We want to find the strain along [111] under uniaxial stress that brings the volume per atom of BP (zinc blende) to 11.918 Å³, with a tolerance of 0.009 Å³, using GFN1-xTB calculations in tblite. Runs are available only at -1, -0.5, 0, +0.5 and +1 %, and no intermediate settings may be used.

At 0 %, the starting point, the result is 11.968 Å³. At this stage the value is too high. It is known that stretching a crystal usually gives it more volume, and so the setting -0.5 % should bring the value closer to the target. The run gives 11.924 Å³. This falls within the tolerance, and with it the search ends after two runs in all.